The question is this. At what strain along [110] under uniaxial stress does the volume per atom of CuBSe2 (I-42d) reach 16.768 Å³, within 0.020 Å³? We answer it with r2SCAN calculations in the unnamed code. Calculations can be run at -3, -1.5, 0, +1.5 and +3 %, and at no other setting.

We start at +1.5 %. The result is 17.014 Å³. The result so far is too high. Physics gives a guide here: stretching a crystal usually gives it more volume. Following it, we choose 0 % and obtain 16.896 Å³. Fit a straight line to the last two points. It meets the target at about -1.6 %. So the next run is at -1.5 %, the nearest setting, and gives 16.773 Å³. That lies within the tolerance. The search is complete after three runs.